**Adjusting biaxial strain in the (0001) plane to reach a target band gap for Cd5Te4Se (R3m)**

At which biaxial strain in the (0001) plane does the band gap of Cd5Te4Se (R3m) reach 0.209 eV, within 0.007 eV? I answer this with PBEsol calculations in VASP. Runs are possible at -3.6, -2.4, -1.2 and 0 %, and at no settings outside this list.

The run at 0 % comes first and gives 0.345 eV. Because the first run, at the end of the range, gave a value that was too high, I could only move in one direction. I chose -2.4 % and obtained 0.268 eV. Drawing a straight line through the last two points, I expect the target at about -4.2 %. The run at -3.6 %, the nearest setting, gives 0.207 eV. The search is complete after three runs, as the result falls within the tolerance.